Determination of the pressure that sets the volume per atom of Sr3Nb2S7 (C2/m)

The task is to find the pressure at which the volume per atom of Sr3Nb2S7 (C2/m) reaches 23.12 Å³, within 0.03 Å³. This is determined by calculations with r2SCAN in the unnamed code. Calculations are available only at the following settings: 0, 0.5, 1, 1.5 and 2 GPa.

The first run, at 0 GPa, gives 23.70 Å³. Given that the present value is too high and that pressure lowers the volume per atom, the appropriate next setting is 0.5 GPa. It gives 23.55 Å³. The linear estimate is 1.93 GPa. The next run is therefore at 2 GPa, and it gives 23.12 Å³. This is within the tolerance, and the search ends.